**Finding the biaxial strain in the (100) plane that gives SiGeSn2O8 (Pmmm) a chosen mean nearest-neighbour distance**

For SiGeSn2O8 (Pmmm), the mean nearest-neighbour distance depends on the biaxial strain in the (100) plane. We look for the setting that gives 1.9566 Å, within 0.0020 Å, using PBE in VASP 6.6.1. Runs can only be made at -1, 0, +1 and +2 %.

The search begins at -1 %, and this run gives 1.9246 Å. Here the result is too low. Since stretching a crystal usually moves its atoms apart, we can tell where to look rather than guess. The next run uses +1 %, and it yields 1.9504 Å. Still short of the target, we push on in the same direction. At +2 % the value is 1.9567 Å. We are now within the tolerance, and the search is complete. The runs can also be interpolated. This gives about +1.98 % as the setting for exactly 1.9566 Å.